Search for a target formation energy among crystals of space group Fmmm

Among 14 crystals of space group Fmmm, one with a formation energy of −1.1605 eV/atom, to within 0.1000 eV/atom, is sought. Each candidate is calculated in turn with r2SCAN in VASP 6.6.1.

Earlier calculations provide the mean nearest-neighbour distance of all candidates. They are listed here.

```
candidate      mean nearest-neighbour distance (Å)
HfSiGe2Sn4O16                                1.928
Pd3PtS4                                      2.324
SnSiO4                                       1.707
Ti3TaMn4                                     2.579
W2S3O3                                       2.068
TaMo2                                        2.720
AgSnPb                                       3.011
Nb2Ag                                        2.776
Cs2PdPt2Se4                                  2.752
Ag2Mo5                                       2.687
TaW6                                         2.741
Nb2W3                                        2.752
Mg2SeS                                       2.627
InRu2Pb3                                     2.831
```

Earlier data on crystals of space group Fmmm show that the formation energy is mostly higher where the mean nearest-neighbour distance is larger. This holds for crystals of space group Fmmm and directs the search. Ag2Mo5 comes first and gives a formation energy of 0.3166 eV/atom. The target lies below this value, so W2S3O3, at a smaller mean nearest-neighbour distance of 2.068 Å, is calculated next: −1.0910 eV/atom. This crystal meets the target of −1.1605 eV/atom, so the search stops here.